We want the strain along a shortest lattice vector under uniaxial stress at which HfSeS (single layer) has a maximum zone-centre phonon frequency without LO shift of 289.0 cm⁻¹, give or take 0.4 cm⁻¹. The runs below use MACE-MPA-0 in MACE. For this one, runs can be done at 0, +0.8, +1.6 and +3.2 % and nowhere in between.

I started at +1.6 %, which gives 287.1 cm⁻¹.

This falls short of the target. To find out which way to move, the next run is at +0.8 %, and it comes out at 289.2 cm⁻¹.

The result is within the tolerance around the target, which ends the search after two runs.

For exactly 289.0 cm⁻¹, interpolation between the runs gives about +0.876 %.